For CdS (zinc blende), the band gap depends on the shear strain between [110] and [001]. Runs with SCAN+rVV10 in VASP 6.6.1 are used to find where it equals 1.36 eV, within 0.01 eV. Only the settings 0, +1.5, +3 and +4.5 % can be computed.

The search starts at 0 %, where the value is 1.46 eV. With the first run at the edge of the range and its value too high, one side of the range is closed. The next run is at +3 %. Its value is 1.39 eV.

By a linear estimate, the target lies at about +4.3 %. The closest setting we can use is +4.5 %, which gives 1.36 eV. This value is close enough to the target of 1.36 eV. No further run is needed.